The aim is to find the strain along [11-20] under uniaxial stress that brings the volume per atom of AlN (wurtzite) to 10.378 Å³, within 0.010 Å³. Each run is a SevenNet-l3i5 calculation in SevenNet 0.13.0. For reference, the available settings are -4.5, -3, -1.5 and 0 %, and no others.

The first run, at 0 %, gives 10.627 Å³. It is known that stretching a crystal usually gives it more volume. With the current value too high, the next setting to try is −3 %, which yields 10.465 Å³. A linear estimate based on the two most recent runs points to about −4.6 %. Running at the nearest setting, −4.5 %, gives 10.375 Å³. The result meets the target within the tolerance, which ends the search after three runs.